Tuning the mean nearest-neighbour distance of W2Si3Ge (Imma) by pressure

The aim is to find the pressure at which W2Si3Ge (Imma) has a mean nearest-neighbour distance of 2.599 Å, to within 0.001 Å. Calculations were carried out with PBE in GPAW 26.7.0. Runs can be carried out at 0, 1.5, 3 and 6 GPa and at no other settings.

The search begins at 0 GPa, where the result is 2.619 Å.

The result up to this point is too high. Given that pressure usually brings the atoms closer together, the setting 3 GPa is taken next, and it gives 2.609 Å.

Fitting a straight line to the two most recent points suggests about 6.0 GPa. The closest setting that can be used is 6 GPa, where the result is 2.599 Å.

The tolerance is satisfied with this run, which concludes the search after three runs.